# Finding the pressure that gives ZnS (wurtzite) a chosen minimum direct gap

For ZnS (wurtzite), the minimum direct gap should reach 2.29 eV, within 0.02 eV. The pressure needed is found with PBEsol in Quantum ESPRESSO. The choice is limited to 0, 2.5, 5 and 7.5 GPa, since runs are possible only there.

At 0 GPa, the first run gives 2.16 eV.

Too low at the end of the range: the first run leaves only one side to search. Running 2.5 GPa next gives 2.29 eV.

That lies close enough to the target of 2.29 eV, and the search stops here.